# Tuning ZrMoCN (P3m1) to a target mean nearest-neighbour distance by way of the shear strain between [11-20] and [1-100]

The question is at which shear strain between [11-20] and [1-100] the mean nearest-neighbour distance of ZrMoCN (P3m1) comes to 2.2195 Å, within 0.0004 Å. It is settled by vdW-DF-cx calculations run in SIESTA 5.4.2. We can run at 0, +1.12, +2.25 and +3.38 %, nothing in between.

At 0 % the result is 2.2218 Å.

+2.25 % comes next, because the first run, made at an extreme setting, gave too high a value and left settings on one side only. Result: 2.2166 Å.

Following a straight line through the last two runs, about +1.0 % should hit the target. At +1.12 %, the nearest setting available, the result is 2.2194 Å.

Target reached within the tolerance after three runs, so no further runs are needed.